## Determination of the pressure that gave TiSi5N8 (I-4) the wanted lattice parameter c

At which pressure does the lattice parameter c of TiSi5N8 (I-4) come to 6.43 Å, within 0.01 Å? LDA calculations in the unnamed code were used to find out. Runs were possible only at 0, 3, 6 and 9 GPa.

A first calculation at 0 GPa returned 6.50 Å. The last result was too high. The next setting, 6 GPa, was chosen on the side indicated by the fact that pressure usually shortens the lattice parameters. It gave 6.43 Å. With 6.43 Å at 6 GPa, the target was reached. The search was closed after two runs.